The goal is to find which of 12 crystals that contain boron has a volume per atom of 9.584 Å³, within 0.400 Å³. The volume per atom is calculated with r2SCAN+rVV10 in VASP, one candidate at a time.

The mean atomic mass does not need to be calculated. The table lists it for every candidate.

```
candidate   structure  mean atomic mass (u)
InBN2            Pmm2                 38.41
BSbN2            Cmm2                 40.15
Al3B4N7            Cm                 15.87
AlB5Sb2N4        P3m1                 31.72
Sc5BN6            R32                 26.64
BSbAsP            R3m                 59.62
B2Se3          P3_121                 51.71
AlBP2           P-3m1                 24.93
Al3B3Sb2N4       P3m1                 34.41
B6O              R-3m                 11.55
AlBPN              Cm                 20.69
Y2AlBN4            Cm                 33.95
```

Among crystals that contain boron, a higher mean atomic mass mostly goes with a larger volume per atom. This is known from earlier results. It helps us choose the next candidate. The first candidate is Y2AlBN4. Its volume per atom comes out as 13.078 Å³. Since the value is too high, the search moves to a lower mean atomic mass. The next candidate is AlBPN, with 20.69 u. It gives 12.674 Å³. This is too high. The next choice is B6O, which has a lower mean atomic mass of 11.55 u. Its result is 7.300 Å³. I drew a straight line through the last two results. It meets the target at a mean atomic mass of roughly 15.43 u. Al3B4N7 is nearest to this, with 15.87 u, and gives 10.687 Å³. After four runs, no matching crystal was found. The search rule and the earlier results set the expected mean atomic mass between 11.55 u and 15.87 u. However, no untried candidate has a mean atomic mass in this interval. The nearest result belongs to Al3B4N7, with a value of 10.687 Å³.